We look for the share of Zr replaced by Hf that brings the shear modulus of Zr3Ti5N4 (Amm2) to 97 GPa (tolerance 2 GPa), calculating with PET-OMat-S in UPET. The available settings are 0, 33.3, 66.7 and 100 %, and no others.

At 66.7 %, the result is 112 GPa.

That is too high. One run alone does not tell which way to go, so the next is at 100 %. It gives 118 GPa.

That step went the wrong way, so the next run is on the other side, at 0 %. It gives 94 GPa.

The target lies between the results at 0 % and 66.7 %, so the next run is at 33.3 %. It gives 103 GPa.

The search ends without a match. The target of 97 GPa falls between the results for 0 % and 33.3 %, two neighbouring settings, and neither result is close enough. 0 % comes nearest with 94 GPa. Interpolating linearly puts the target at about 11 %.